At which pressure does the lattice parameter c of TiNbPb2O6 (P4/mmm) reach 4.04 Å, within 0.01 Å? This is determined here through PBE calculations in Quantum ESPRESSO. Only the settings 0, 5, 10, 15 and 20 GPa are accessible to the calculations.

The first run, at 10 GPa, gives 3.97 Å. At this stage the result is too low. It is known that pressure usually shortens the lattice parameters. The search therefore moves to 5 GPa, where the value is 4.01 Å.

The straight line through the previous two results meets the target at about 1.2 GPa. Taking the nearest available setting, 0 GPa, the value obtained is 4.04 Å. This lies within the tolerance, and the search ends here.